The question is which pressure brings the mean nearest-neighbour distance of ZrWN2 (P4/mmm) to 2.226 Å, with a tolerance of 0.001 Å. It is answered with PBE calculations in VASP. No runs can be made at settings other than 0, 1.5, 3 and 4.5 GPa.

The initial run is at 0 GPa. It gives 2.233 Å. The value so far is too high. Since pressure usually brings the atoms closer together, the next setting is 3 GPa, which gives 2.226 Å. This is within the tolerance, and the search ends here.